I looked for a crystal among 12 crystals that contain lead with a shear modulus of 18 GPa, give or take 2 GPa. Each candidate was calculated in turn with SevenNet-0 in SevenNet.

Earlier calculations already give the formation energy for all candidates. Here they are:

```
candidate     structure  formation energy (eV/atom)
Ca2PbH6           P-3m1                     -0.2659
ZnPdPb2O6            R3                     -0.8678
ZrPbS2F2           P4mm                     -1.8825
Ti3Pb2S2           R-3m                     -0.6659
Ba2Nb3PbO9       P4/mmm                     -2.5274
SnPb2O6            C2/m                     -1.0389
AuGe2Pb2           Aea2                      0.0463
Pb2SeS             R-3m                     -0.5572
Si2GePbO8          C2/m                     -1.8031
Sn4Pb2Te3Se3       P2/m                     -0.4207
Ti4Pb2ClO9F          Cm                     -2.6124
Pb2SeS            P-3m1                     -0.5570
```

Earlier results for crystals that contain lead show that those with a higher formation energy mostly have a lower shear modulus. I used this to guide the choice.

The search starts at SnPb2O6, whose shear modulus is 36 GPa.

Since the result is above the target, I picked Sn4Pb2Te3Se3, with a higher formation energy of -0.4207 eV/atom. Its result is 18 GPa.

This is the crystal I was looking for, so the search ends here.